Setting the volume per atom of MgS (rock salt) through the biaxial strain in the plane normal to [111]

This workflow searches for the biaxial strain in the plane normal to [111] that brings the volume per atom of MgS (rock salt) to 16.66 Å³ (tolerance 0.04 Å³). Each run is an LDA calculation in the unnamed code. Runs are possible at -2.5, -0.83, -0.42, 0, +0.83 and +2.5 % and at no other setting.

The first run, at 0 %, gives 16.87 Å³.
Because stretching a crystal usually gives it more volume and the current value is too high, the workflow selects -0.83 % as the next setting. It returns 16.67 Å³.
The result is close enough to 16.66 Å³, and the search stops here after two runs.